Formation energy among crystals that contain selenium

Task: among 12 crystals that contain selenium, find one with a formation energy of −0.59 eV/atom, within 0.02 eV/atom. Each candidate is calculated in turn with PBE in ABINIT 10.8.3.

Each candidate's mean atomic mass is known in advance. It is given below.

```
candidate             mean atomic mass (u)
Pb2SeS (P4/mmm)                      131.4
MgZnSe2 (P3m1)                        61.9
Zn2Cd2Te3Se (Fmm2)                   102.2
CdPb3Se4 (R-3m)                      131.2
Sc2CdSe4 (P-42m)                      74.0
Cd6TeSe2S3 (P3m1)                     88.0
Mg2ZnCd3Se2S4 (P3m1)                  61.5
ZnBe2Cd3Se5S (P3m1)                   70.6
Zn4TeSeS2 (P3m1)                      66.5
Hg6TeSe2S3 (P3m1)                    132.1
V4AlSe8 (F-43m)                       66.3
MgPbSe2 (P3m1)                        97.4
```

Earlier results for crystals that contain selenium show that a higher mean atomic mass mostly goes with a higher formation energy. We use this to choose.

1. Start with Hg6TeSe2S3. The result is −0.15 eV/atom.
2. The value is too high. A lower mean atomic mass should help, so we try Cd6TeSe2S3 (88.0 u). It gives −0.59 eV/atom.

So this is the crystal we wanted. It meets −0.59 eV/atom.